Which of the crystals that contain nitrogen has the wanted elastic constant C12

This entry searches 13 crystals that contain nitrogen for one with an elastic constant C12 of 30 GPa, allowing 5 GPa. I calculate candidates in turn with SevenNet-l3i5+D3(BJ), using SevenNet. Earlier calculations already give the volume per atom for every candidate. These values are collected in the following table.

| candidate | structure | volume per atom (Å³) |
|---|---|---|
| RbN3 | R-3m | 23.006 |
| Al2GaInN4 | P-42m | 11.841 |
| Sn3N4 | P6_3/m | 17.014 |
| ScAl2GaN4 | P4mm | 9.380 |
| YGaIn4N6 | P3 | 15.274 |
| HfGe5N8 | I-4 | 12.089 |
| KN3 | R-3m | 20.749 |
| ScInN2 | P4/mmm | 11.995 |
| Sr2NF | R-3m | 18.718 |
| Sn3N4 | Fd-3m | 13.359 |
| Zr2BrN2Cl | R3m | 18.036 |
| GaIn4N5 | I-4 | 14.864 |
| NaN3 | R-3m | 14.473 |

For crystals that contain nitrogen, earlier results suggest that a larger volume per atom mostly goes with a lower elastic constant C12, and the choice of candidates follows this. Starting with GaIn4N5, the elastic constant C12 is 102 GPa. The result is above the target. I turn to a crystal with a larger volume per atom, Sr2NF (18.718 Å³), which gives 32 GPa. That matches the target of 30 GPa, and the search stops after two runs.